# How the mean nearest-neighbour distance of LaCl3 (P6_3/m) responds to pressure

The target is a mean nearest-neighbour distance of 2.85 Å for LaCl3 (P6_3/m), with a tolerance of 0.01 Å. The setting varied is the pressure. Each run uses r2SCAN in VASP. Runs were possible only at the settings 0, 2, 4, 6 and 8 GPa.

A first calculation at 0 GPa returns 2.95 Å.

The value obtained so far is too high. Since pressure usually brings the atoms closer together, the search moves to 2 GPa. This run gives 2.92 Å.

A linear estimate from the last two points puts the target near 6.7 GPa. We run at 6 GPa, the closest setting available. The result is 2.85 Å.

The result falls within the tolerance. In total, the search took three runs.